Suppose we need Al2In3AsN4 (R3m) with a volume per atom of 19.59 Å³, within 0.40 Å³. Which share of N replaced by P achieves this? Calculations with r2SCAN in VASP 6.6.1 will tell. Calculations are available only at the following settings: 0, 50, 87.5 and 100 %.

We begin at 100 % and obtain 24.02 Å³. Here the first result is too high, and it came from an extreme setting. That leaves settings on one side only. Taking 50 % next, we obtain 19.48 Å³. We have reached the target of 19.59 Å³ within the tolerance, so we stop.